Among 12 crystals that contain ruthenium, we seek a density of states near the Fermi level of 1.01 states/eV per atom, allowing a deviation of 0.04 states/eV per atom. Calculations with revPBE in FLEUR MaX-R8.1 proceed one candidate at a time. We take the crystal structures from relaxations carried out beforehand with PBEsol.

We know the mean atomic mass of all candidates in advance, as the table below shows.

```
candidate         structure  mean atomic mass (u)
Nb4Ru2CN              P-3m1                    75
RuW                  P4/mmm                   142
Co2RhRu                P3m1                    80
HfRuP                 P-62m                   104
Ru6GeAs                R-3m                    94
PtRu5                 P-3m1                   117
Al3Ru2               I4/mmm                    57
RuBiO3     cubic perovskite                    72
TiRuP                 P-62m                    60
Co2NiRu              P4/mmm                    69
Sr2ZrRuO6            P4/mmm                    46
RuO2                 rutile                    44
```

Earlier calculations on crystals that contain ruthenium reveal a trend: the crystals with a higher mean atomic mass mostly show a higher density of states near the Fermi level as well. The search follows this trend. The search starts with Al3Ru2. Its density of states near the Fermi level is 0.25 states/eV per atom. Too low a value calls for a higher mean atomic mass. With 117 u, PtRu5 fits, and its calculation yields 1.03 states/eV per atom. The search ends with PtRu5, whose value of 1.03 states/eV per atom matches the target.